The target is an in-plane stress of -1.9 GPa for CaCu2O3 (Pmmn), within 0.2 GPa. To find the biaxial strain in the (001) plane that gives it, runs with r2SCAN+D3(BJ)-ATM in the unnamed plane-wave code were made. Only the following settings are available for the runs: -1, -0.5, +0.5 and +1 %.

Starting at +0.5 %, the calculation yields 1.0 GPa. Because more stretching needs more tensile stress, a value that is too high calls for a move toward -1 %. The run there gives -2.0 GPa. Since the result falls within the tolerance of the target, the search ends. Between the runs, interpolation gives about -0.950 % for exactly -1.9 GPa.